### Finding a target Young's modulus among crystals that contain thallium

This entry searches 11 crystals that contain thallium for a Young's modulus of 91 GPa, within 3 GPa. Each candidate is calculated in turn with PBE in GPAW 26.7.0.

The table lists the formation energy of each candidate, taken from earlier calculations.

| candidate | structure | formation energy (eV/atom) |
|---|---|---|
| TiTl2As2S6 | P-3 | −0.548 |
| TiTl2F6 | P-3m1 | −2.748 |
| Tl3Br2Cl | P-6m2 | −0.952 |
| TlBiSeS | C2/m | −0.428 |
| NbTlC2 | P6_3mc | 0.802 |
| HfTl2As2S6 | P-3 | −0.627 |
| Al2TlP3 | I-4m2 | −0.340 |
| CsTlBrCl | P4mm | −1.470 |
| GaTlTe2 | I4/mcm | −0.368 |
| K2InTl | F-43m | −0.080 |
| Tl2SnAs2S6 | P-3 | −0.314 |

Within crystals that contain thallium, the Young's modulus is mostly higher where the formation energy is higher. Earlier results show this trend. It guides which candidate comes next. The first run is for Tl2SnAs2S6. Its Young's modulus is 30 GPa. Below the target. The search turns to NbTlC2, whose formation energy is 0.802 eV/atom, a higher value. Its result is 91 GPa. The search ends with this crystal, after two runs. Its result is within the tolerance.